Search for a target work function among films that contain phosphorus

The search seeks, among 11 films that contain phosphorus, one with a work function of 5.011 eV to within 0.040 eV, calculating each candidate in turn with PBE in SIESTA.

The mean nearest-neighbour distance of each candidate, known from earlier calculations, is listed below.

| candidate | crystal structure | film | mean nearest-neighbour distance (Å) |
|---|---|---|---|
| LiGaCuPTe(110) | – | 10 Å, Cu at the surface | 2.4966 |
| ZnSiP2(11-20) | R3m | 5.7 Å | 2.2612 |
| Li2GaPTe(110) | – | 10 Å, Li at the surface | 2.5370 |
| Al4P2TeS2(11-20) | – | 8 Å, Te at the surface | 2.4416 |
| V2PSe(11-20) | – | 7 Å, P at the surface | 2.4026 |
| W3Mo3Ge4P2(10-10) | – | 8 Å, P at the surface | 2.5010 |
| MnSb3P(110) | – | 8 Å, P at the surface | 2.5199 |
| Ni2PI(100) | Pmn2_1 | 5.2 Å | 2.2875 |
| WP(110) | I4_1md | 6.8 Å | 2.3754 |
| Sr3La3P2I10(001) | – | 9 Å, P at the surface | 3.0945 |
| TaNbAsP(010) | Imm2 | 10.3 Å | 2.5399 |

The choice is guided by earlier results for films that contain phosphorus, in which the work function is mostly smaller where the mean nearest-neighbour distance is larger. V2PSe(11-20) is taken first and gives 4.673 eV. Too low, so the search turns to a smaller mean nearest-neighbour distance, choosing ZnSiP2(11-20) (2.2612 Å), which gives 5.215 eV. A straight line through the last two results puts the target at a mean nearest-neighbour distance of about 2.3144 Å. Of those left, Ni2PI(100) comes nearest (2.2875 Å) and gives 4.993 eV. The search ends here, as this crystal fulfils the requirement.